**Reaching a chosen in-plane stress in Ta2VMn (P2/m) by adjusting biaxial strain in the (001) plane**

For Ta2VMn (P2/m), we search for the biaxial strain in the (001) plane that yields an in-plane stress of 6.0 GPa, allowing a deviation of 0.6 GPa. Each trial is a calculation with MACE-MPA-0 in MACE 0.3.16. Runs can be made at -2, -1, +1 and +2 %, but not at values in between or beyond these.

Starting at -2 %, we obtain -6.7 GPa. The result up to this point is too low. It is known that more stretching needs more tensile stress, so the setting has to be shifted accordingly, and with +1 % the calculation gives 3.0 GPa.

A linear estimate from the last two runs places the target at roughly +1.9 %, so the next run is at the nearest available setting, +2 %. It gives 5.7 GPa. The run at +2 % gives 5.7 GPa, which meets the target of 6.0 GPa. In total, three runs were needed.